Among 13 crystals that contain germanium, we look for one with a maximum zone-centre phonon frequency without LO shift of 548.36 cm⁻¹, within 30.00 cm⁻¹, calculating each candidate separately with MACE-MPA-0 in MACE.

The table lists the volume per atom of each candidate, taken from earlier calculations.

```
candidate    structure  volume per atom (Å³)
Mn6GePbC2       P4/mmm                 12.39
PdPt3Si3Ge          Pm                 15.46
ZrPtSi2Ge2          C2                 16.68
YTlGe             Cmcm                 24.76
ZrTa2Si4Ge2         C2                 15.53
WMoSi2Ge2         P4mm                 14.44
Ti2GeSnO8         Cmm2                 10.89
LaIrGe3           I4mm                 20.31
LaCd2Ge2         P-3m1                 25.62
Pt4Si3Ge            Pm                 15.57
MgGeAsN           P3m1                 18.21
CdGe2SnO7           C2                 13.39
ZrTiGe2O6         Pmm2                 13.82
```

Within crystals that contain germanium, those with a larger volume per atom have mostly shown a lower maximum zone-centre phonon frequency without LO shift in earlier results, and this guides the search.

Calculating ZrTa2Si4Ge2 first gives a maximum zone-centre phonon frequency without LO shift of 344.39 cm⁻¹. To bring the value up, the search moves to a smaller volume per atom. With 12.39 Å³, Mn6GePbC2 is chosen, and it gives 541.00 cm⁻¹. That matches the target of 548.36 cm⁻¹, so this is the crystal that was sought.